For AlGa2Ag3O6 (C2/m), the strain along [001] under uniaxial stress is sought that gives a band gap of 1.03 eV, with a tolerance of 0.01 eV. All runs use MS1 in VASP 6.6.1. No setting other than -1, 0, +1 and +2 % can be used in the runs.

The first run is made at 0 % and gives 1.06 eV. With the result above the target and only one point available, a probe at +1 % follows and yields 1.02 eV. This meets the target of 1.03 eV within the tolerance, and the search stops here.